# Ge2SnTe3 (P4/mmm) and pressure: a step-by-step search for a wanted density

Suppose we want the density of Ge2SnTe3 (P4/mmm) to be 6.97 g/cm³, within 0.04 g/cm³. At which pressure does this happen? We find out through calculations with PET-OMat-S, run in UPET. Only 0, 2, 4, 6 and 8 GPa are available as settings for the runs, and any answer must be chosen from among them.

We begin with a first run at 4 GPa, which gives 6.67 g/cm³. Because the current value is too low, we need to push it the other way. Here a basic physical fact helps: pressure raises the density. Following it, we choose 6 GPa and obtain 6.87 g/cm³. The value moved toward the target without reaching it, so we take a further step to 8 GPa. The result is 7.05 g/cm³. No setting hits the target 6.97 g/cm³ within the tolerance. It lies between the results for 6 GPa and 8 GPa, two neighbouring settings, and 8 GPa is the nearer of them, with 7.05 g/cm³. A straight line between those two results would meet the target at about 7.1 GPa.